**Search over pressure for a set density in AlGaCu2O4 (P2/m)**

This brief seeks the pressure that brings the density of AlGaCu2O4 (P2/m) to 5.760 g/cm³ within 0.020 g/cm³, using PBE in VASP 6.6.1. The available settings are limited to 0, 2.5, 5, 7.5 and 10 GPa.

Starting at 0 GPa gives 5.507 g/cm³. Current value: too low. As pressure raises the density, the search turns to 2.5 GPa, which returns 5.596 g/cm³. From the last two runs, a linear estimate places the target at roughly 7.1 GPa. The run at 7.5 GPa, the nearest setting, yields 5.762 g/cm³. That is close enough to 5.760 g/cm³, and the search finishes here.